InCuSe2 (P-4m2): setting the maximum zone-centre phonon frequency without LO shift by pressure

At which pressure does the maximum zone-centre phonon frequency without LO shift of InCuSe2 (P-4m2) reach 207 cm⁻¹, within 1 cm⁻¹? Calculations with PBEsol in Quantum ESPRESSO 7.5 answer this. Sampling is restricted to 0, 0.5, 1, 1.5 and 2 GPa, with nothing in between.

With 1.5 GPa as the starting point, the value is 214 cm⁻¹.
Since the value is too high and a single run cannot tell the direction, 1 GPa is tried next, giving 211 cm⁻¹.
Following a straight line through the last two runs leads to about 0.33 GPa. At 0.5 GPa, nearest to that, the result is 210 cm⁻¹.
Moving further in the same direction, a run at 0 GPa yields 207 cm⁻¹.
The target of 207 cm⁻¹ is met within the tolerance, and the search is complete after four runs.